For La2TeS2 (I4/mmm), we look for the pressure that brings the maximum zone-centre phonon frequency without LO shift to 319 cm⁻¹, allowing a deviation of 1 cm⁻¹, and we do so by running PBEsol calculations in Quantum ESPRESSO. We should keep in mind that runs are possible only at 0, 2, 4 and 6 GPa.

At 0 GPa, the first calculation gives a value of 308 cm⁻¹. A value that is too low at an end of the range tells us which way to go, since settings exist on one side only. The next step is 4 GPa, and this run gives 328 cm⁻¹.

Fitting a straight line to the last two points, we expect the target at about 2.2 GPa, so the next run is at 2 GPa, the nearest available setting. It yields 319 cm⁻¹. The result therefore lies close enough to the target of 319 cm⁻¹, and we stop after three runs.